Target: an elastic constant C44 of 20 GPa, within 2 GPa. Candidates: 13 crystals of space group Pm-3. Each is calculated in turn with SevenNet-l3i5, using SevenNet 0.13.0. Each candidate's mean nearest-neighbour distance, as found in earlier calculations, is given in the table.

```
candidate  mean nearest-neighbour distance (Å)
Ta6AgAu                                   2.69
Cr6FeNi                                   2.29
V6FePd                                    2.37
V6FePt                                    2.40
AlInMo6                                   2.53
V6NiSi                                    2.39
AlW6Si                                    2.55
V6NiGe                                    2.41
V6AlAs                                    2.46
FeNiW6                                    2.54
V6InSn                                    2.53
Ta6AuPd                                   2.68
V6AlP                                     2.39
```

Guide: among crystals of space group Pm-3, earlier results link a larger mean nearest-neighbour distance with a lower elastic constant C44 in most cases. The first candidate is V6FePt. Its elastic constant C44 comes out as 58 GPa. The value exceeds the target, so the choice moves to a larger mean nearest-neighbour distance. Ta6AgAu (2.69 Å) gives 20 GPa. With this result the target 20 GPa is met, and this crystal is the answer.